# Picking from crystals of space group P3m1 that contain sulfur by formation energy

Search among 9 crystals of space group P3m1 that contain sulfur for a formation energy of −0.433 eV/atom, tolerance 0.010 eV/atom. Each candidate run separately with PBEsol in GPAW 26.7.0. Candidates and their mean atomic mass, known in advance:

```
candidate    mean atomic mass (u)
Mg4TeSe2S                      52
CdPbS2                         96
CuSbS2                         62
Zn4Cd4Te5S3                    90
Cd2Hg2TeS3                    106
Zn6TeS5                        57
Cd6TeSe3S2                     92
Zn6TeSe3S2                     68
CdSn2Se2S                      90
```

Earlier results on crystals of space group P3m1 that contain sulfur: mean atomic mass and formation energy mostly rise together. A higher mean atomic mass usually means a higher formation energy. This guides which candidate to try.

Started with Zn6TeSe3S2. Got −0.641 eV/atom. This is below the target, so a crystal with a higher mean atomic mass is next: Zn4Cd4Te5S3, with 90 u. It gives −0.437 eV/atom. This is the crystal we were looking for. The search ends.